Search over strain along [100] under uniaxial stress for Mn2Ge2TeSe3 (Pm), target volume per atom 22.090 Å³ within 0.010 Å³, using rev-vdW-DF2 in VASP 6.6.1. The settings are limited to -2.4, -1.6, -0.8 and 0 %.

Beginning at -2.4 %: 21.916 Å³. Stretching a crystal usually gives it more volume. With the value too low, this points to -0.8 %, which gives 22.093 Å³. This lies within tolerance. No further runs are needed. An interpolation between runs puts exactly 22.090 Å³ at about -0.827 %.